At which biaxial strain in the (110) plane does the density of NiO (rock salt) reach 6.84 g/cm³, within 0.01 g/cm³? We answered this with calculations using rigid-ion Morse in LAMMPS. The available runs are restricted to -3, -2, -1 and 0 %, and intermediate settings were not computed.

The first run, at −3 %, gives 7.01 g/cm³. It is known that stretching a crystal usually lowers its density. As the value so far is too high, the search turned to −1 %, where the result was 6.84 g/cm³. This is within the tolerance, which ends the search after two runs.